# A crystal with a set mean nearest-neighbour distance among crystals of space group I4/mmm that contain sulfur

Goal: among 9 crystals of space group I4/mmm that contain sulfur, one with a mean nearest-neighbour distance of 2.6526 Å, within 0.0100 Å. Candidates run one by one with r2SCAN in GPAW 26.7.0.

Each candidate with its known mean atomic mass:

| candidate | mean atomic mass (u) |
|---|---|
| Cd3PbSe2S2 | 95.8 |
| NaAgS | 54.3 |
| Ga2Cu2Se3S | 66.9 |
| BaAu2S2 | 119.1 |
| BeCu2S2 | 40.0 |
| SnPb2SeS2 | 112.7 |
| BaAg2S2 | 83.4 |
| InS | 73.4 |
| BaCu2S2 | 65.7 |

Among crystals of space group I4/mmm that contain sulfur, a higher mean atomic mass has mostly gone with a larger mean nearest-neighbour distance in earlier results. The choice follows this. The first candidate, NaAgS, gives 2.4873 Å. That is too low, so the next candidate has a higher mean atomic mass: BaAg2S2, with 83.4 u. It gives 2.8204 Å. The last two results, joined by a straight line, reach the target at a mean atomic mass of approximately 68.7 u. The next candidate is therefore Ga2Cu2Se3S (66.9 u), giving 2.5696 Å. Linear estimate from the last two results: mean atomic mass about 72.4 u. Closest remaining is InS, at 73.4 u, giving 2.6552 Å. That meets the target. The search ends with this crystal after four runs.